**Adjusting strain along [1-100] under uniaxial stress to reach a target uniaxial stress in Sc2O3 (R3m)**

The aim is to find the strain along [1-100] under uniaxial stress at which the uniaxial stress of Sc2O3 (R3m) reaches 0.69 GPa, within 0.10 GPa, using PET-OMat-S+D3(BJ) calculations in UPET 0.3.1. We can run the calculations at -1, -0.5, +0.5 and +1 %, and at no other settings.

A first run at -0.5 % comes out at -0.70 GPa. At present the value is too low. Physics tells us that more stretching needs more tensile stress, so +1 % comes next. Its result is 1.36 GPa. Following a linear estimate from the last two results, the target lies near +0.51 %, so the next run is at +0.5 %. It gives 0.70 GPa. Being within the tolerance, this result concludes the search.

Listed here, in the order they were made, are all the runs covered in this report.

```json
[
  {"strain (%)": -0.5, "uniaxial stress (GPa)": -0.70},
  {"strain (%)": 1, "uniaxial stress (GPa)": 1.36},
  {"strain (%)": 0.5, "uniaxial stress (GPa)": 0.70}
]
```